The question was what strain along [001] under uniaxial stress brings the minimum direct gap of Ge2N2O (Cmc2_1) to 4.388 eV, give or take 0.020 eV. I searched for the answer with GLLB-SC in GPAW. I should mention that the geometries were relaxed beforehand with PBE. The settings available to me are -1.2, 0, +1.2 and +2.4 %, and nothing in between.

Starting at 0 %, I got a value of 4.516 eV.
The value was above the target. Since a single run doesn't show the direction, I made a second one at +1.2 %, which gave 4.436 eV.
From a linear estimate based on the last two results, the target should lie near +1.9 %. I ran the closest available setting, +2.4 %, and got 4.323 eV.
I could not find a setting within the tolerance. The target, 4.388 eV, lies between what I got for +1.2 % and for +2.4 %, which are next to each other in the list. +1.2 % is closer, with 4.436 eV, and linear interpolation suggests the target would be reached near +1.7 %.